Screening crystals with the cubic perovskite structure for a target longitudinal speed of sound

Which of the 11 crystals with the cubic perovskite structure reaches a longitudinal speed of sound of 5.016 km/s, within 0.100 km/s? To answer this, PBEsol calculations in Quantum ESPRESSO 7.5 are run for one candidate at a time. Earlier calculations give the mean nearest-neighbour distance of each candidate, as listed below.

\begin{tabular}{lr}
\hline
candidate & mean nearest-neighbour distance (Å) \\
\hline
KTaO3 & 2.1586 \\
BaTaO3 & 2.2071 \\
BaTiO3 & 2.1540 \\
KCoF3 & 2.1801 \\
KBiO3 & 2.2876 \\
CsCdH3 & 2.2919 \\
LiNbO3 & 2.1242 \\
RbMnF3 & 2.2776 \\
RbNbO3 & 2.1785 \\
SrZrO3 & 2.2361 \\
CaTaO3 & 2.1570 \\
\hline
\end{tabular}

Among crystals with the cubic perovskite structure, a larger mean nearest-neighbour distance has mostly gone with a lower longitudinal speed of sound in earlier results. The choice of candidates follows this trend.

A first calculation, for KCoF3, yields a longitudinal speed of sound of 5.662 km/s.

The value lies above the target, so the search turns to a larger mean nearest-neighbour distance and takes BaTaO3, at 2.2071 Å. This gives 6.082 km/s.

The result for BaTaO3 moved away from the target, against the rule of thumb, so the mean nearest-neighbour distance is not all that counts. The search continues. With the result too high, SrZrO3 is chosen for its larger mean nearest-neighbour distance of 2.2361 Å. It yields 7.373 km/s.

With SrZrO3, the result moves away from the target, so the mean nearest-neighbour distance cannot be all that matters. The search proceeds. Since the result is above the target, the next candidate has a larger mean nearest-neighbour distance. The choice is CsCdH3 (2.2919 Å), which gives 3.744 km/s.

A straight line through the last two results puts the target at a mean nearest-neighbour distance of about 2.2723 Å. Of those left, RbMnF3 comes nearest (2.2776 Å), and it gives 5.002 km/s.

Thus the crystal being looked for is found after five runs.